Pressure as a control on the lattice parameter a of SnPbSeS (R3m)

Using PET-OMAD-S in UPET, we look for the pressure that brings the lattice parameter a of SnPbSeS (R3m) to 4.1413 Å, allowing a tolerance of 0.0040 Å. Calculations are available only at the following settings: 0, 1, 2 and 3 GPa.

At 0 GPa, the initial run returns 4.1892 Å. The current value is too high, and the physics offers a clear guide here: pressure usually shortens the lattice parameters. Following this, the search turns to 2 GPa, where the value is 4.1401 Å. This meets the target of 4.1413 Å within the tolerance, which concludes the search after two runs. Between the calculated points, exactly 4.1413 Å corresponds to roughly 1.95 GPa.